Calculations with GFN1-xTB in tblite are used to establish the biaxial strain in the (11-20) plane that gives GeSn (P-6m2) a density of 5.55 g/cm³, to within 0.01 g/cm³. Runs are limited to the following settings: 0, +1, +2 and +3 %.

The initial run is carried out at 0 % and gives 5.61 g/cm³.

Because stretching a crystal usually lowers its density, a value that is too high indicates on which side the search should continue. Accordingly, +1 % is tried next, and 5.55 g/cm³ is obtained. The result agrees with the target, 5.55 g/cm³, to within the tolerance. The search is therefore stopped.